This part of the data set asks at which biaxial strain in the (001) plane the density of states near the Fermi level of NiW (P4/mmm) reaches 0.966 states/eV per atom, within 0.005 states/eV per atom. The answer comes from calculations with PBEsol in Quantum ESPRESSO 7.5. The settings covered by the runs are -1.6, -0.8, 0, +0.8 and +1.6 %. No other settings can be checked with this data.

A first run is made at +1.6 %. It gives 0.866 states/eV per atom. The search started at one end of the available settings. That first value is too low, so the remaining candidates all lie on one side, and +0.8 % comes next. Its result is 0.876 states/eV per atom. That moved toward the target without reaching it. Going further, to -0.8 %, gives 0.937 states/eV per atom. Following a straight line through the two most recent runs, the target would be met at roughly -1.56 %. At -1.6 %, the nearest setting, the result is 0.965 states/eV per atom. This is within the tolerance, and the search ends after four runs.

Below, the runs described in this section are gathered in one table, kept in the order in which they were made.

| strain (%) | DOS within 0.2 eV of the Fermi level (states/eV per atom) |
|---|---|
| 1.6 | 0.866 |
| 0.8 | 0.876 |
| -0.8 | 0.937 |
| -1.6 | 0.965 |